The aim is to find which of 12 crystals of space group Cm that contain tellurium has a band gap of 1.565 eV, within 0.080 eV. The band gap is calculated for one candidate at a time with PBE in GPAW 26.7.0. The calculations used crystal structures that had been relaxed beforehand with PBEsol. For every candidate, the mean atomic mass is known beforehand, as shown below.

| candidate | mean atomic mass (u) |
|---|---|
| MnCdTe2 | 105.6 |
| Pb4TeSe2S | 143.3 |
| GeSnTe2 | 111.6 |
| Cd3HgTe2SeS | 113.0 |
| Mg6TeSe2S3 | 44.0 |
| GeSnSb4Te8 | 121.4 |
| Ge2TeS | 76.2 |
| MgZnPb3Te5 | 134.9 |
| Ge3SnTe2Se2 | 93.7 |
| MgZnTe2 | 86.2 |
| Ge2BiSbTe5 | 123.8 |
| Mg8TeSeS6 | 37.1 |

For crystals of space group Cm that contain tellurium, earlier results show that a higher mean atomic mass mostly goes with a smaller band gap, and the choice of candidates followed this trend.

The first calculation, for Mg6TeSe2S3, gives 2.068 eV. The result is above the target, so we choose a crystal with a higher mean atomic mass, namely MgZnTe2 (86.2 u). It gives 1.619 eV. The search stopped here, since this crystal gives the required value within the tolerance.